Strain along [0001] under uniaxial stress as a means of setting the density of Co2Ni2CuPd (P3m1)

At what strain along [0001] under uniaxial stress does the density of Co2Ni2CuPd (P3m1) reach 9.422 g/cm³, within 0.010 g/cm³? We answer this with PBE calculations in VASP. Runs are limited to -2, -1, 0, +1 and +2 %, and no intermediate settings are available.

The initial calculation at 0 % yields 9.369 g/cm³. So far the value is too low. It is known that stretching a crystal usually lowers its density. The search therefore moves to -1 %, which gives 9.418 g/cm³. The target value is thus reached within the tolerance, and the search ends at this point.